Tuning the mean nearest-neighbour distance of Cd3Te2Se (I-4m2) through the pressure

Question: at which pressure does the mean nearest-neighbour distance of Cd3Te2Se (I-4m2) reach 2.681 Å, within 0.004 Å? Calculations with PBEsol in VASP answer it. Settings are limited to 0, 1.5, 3 and 4.5 GPa.

First run at 0 GPa: 2.734 Å.

Because pressure usually brings the atoms closer together, a value that is too high points to 3 GPa as the next setting. It gives 2.681 Å.

With 2.681 Å at 3 GPa, the target is reached after two runs.